### Selecting from crystals of space group P4/mmm for a required transverse speed of sound

Using SevenNet-0 in SevenNet, we calculate the transverse speed of sound of 13 crystals of space group P4/mmm one after the other until one of them comes within 0.1 km/s of 4.4 km/s.

We start from results that are already available. Earlier calculations give the following values of mean nearest-neighbour distance for the candidates.

| candidate | mean nearest-neighbour distance (Å) |
|---|---|
| SrEuSe2 | 3.1197 |
| ZrNbV2N4 | 2.1592 |
| NaLaTi2O6 | 2.1004 |
| NaBi | 3.4209 |
| Sr2SbF | 2.8110 |
| WTeO6 | 1.9167 |
| Al4Ni3Ag | 2.5132 |
| ScInN2 | 2.3043 |
| WMoO6 | 1.9251 |
| Y3InP3N | 2.7395 |
| TiCdSO2 | 2.1933 |
| Mg6CdSn | 3.1367 |
| Zr3AlIn2 | 3.0333 |

In crystals of space group P4/mmm, as earlier results show, the transverse speed of sound mostly decreases as the mean nearest-neighbour distance becomes larger. This served as our guide in the search.

The search begins with Mg6CdSn. Its transverse speed of sound is 1.4 km/s. To bring the value up, we take WTeO6, which has a smaller mean nearest-neighbour distance (1.9167 Å). This gives 4.4 km/s. This crystal is the one the search was after. Finding it took two runs in total.